Search for a prescribed minimum direct gap among crystals that contain fluorine

Among 8 crystals that contain fluorine, we seek one with a minimum direct gap of 7.8 eV ± 0.2 eV, computing candidates in turn with PBE using Quantum ESPRESSO. Before these calculations, each structure was relaxed with PBEsol. Known values of mean atomic mass for all candidates are given below.

\begin{tabular}{lrr}
\hline
candidate & structure & mean atomic mass (u) \\
\hline
HgPtF6 & R-3m & 64 \\
SrF2 & fluorite & 42 \\
CaF2 & fluorite & 26 \\
BaF2 & fluorite & 58 \\
Cs2CoAuF6 & Fm-3m & 64 \\
AlF3 & R-3c & 21 \\
TaO2F & P4\_2/mmc & 58 \\
Li2ZnCdF6 & R3 & 31 \\
\hline
\end{tabular}

Earlier results for crystals that contain fluorine show that a higher mean atomic mass mostly goes with a smaller minimum direct gap, which guides the choice.

We start with BaF2, whose minimum direct gap comes out as 7.0 eV.

Since the value lies below the target, we turn to Li2ZnCdF6, whose mean atomic mass is lower at 31 u. It gives 4.0 eV.

The step to Li2ZnCdF6 went the wrong way, showing that the mean atomic mass is not all that counts. We continue. To raise the result, the next candidate has a lower mean atomic mass: AlF3 at 21 u, yielding 7.8 eV.

With this result, the crystal matching 7.8 eV is found.